Finding the biaxial strain in the (0001) plane that gives GaInS3 (R3c) a chosen density

Using PBEsol in the unnamed code, I searched for the biaxial strain in the (0001) plane at which GaInS3 (R3c) has a density of 4.62 g/cm³, with a tolerance of 0.02 g/cm³. Because the available runs cover just -3, -1.5, 0, +1.5 and +3 %, the question can only be answered to the resolution of these settings.

The search began with a run at 0 %, giving 4.70 g/cm³. It is known that stretching a crystal usually lowers its density. As the result up to this point was too high, this pointed towards +1.5 %, which gave 4.61 g/cm³. This lies close enough to the target of 4.62 g/cm³, and the search was therefore stopped after two runs. If the runs are interpolated, a value of exactly 4.62 g/cm³ would occur at roughly +1.33 %.